We search for the biaxial strain in the (001) plane that gives HfWMo2N4 (C2/m) a volume per atom of 10.78 Å³ within 0.02 Å³. The volume per atom is calculated with r2SCAN in VASP. Only the settings 0, +1, +2 and +3 % are available for calculation.

The search starts at 0 %, which gives 10.48 Å³. The search has so far given a value that is too low. We used the fact that stretching a crystal usually gives it more volume to choose the next setting. That setting is +1 %. The result is 10.63 Å³. A linear estimate from the last two runs places the target near +2.0 %. The run at +2 %, the nearest available setting, gives 10.77 Å³. With 10.77 Å³, the run at +2 % meets the target of 10.78 Å³. The search used three runs.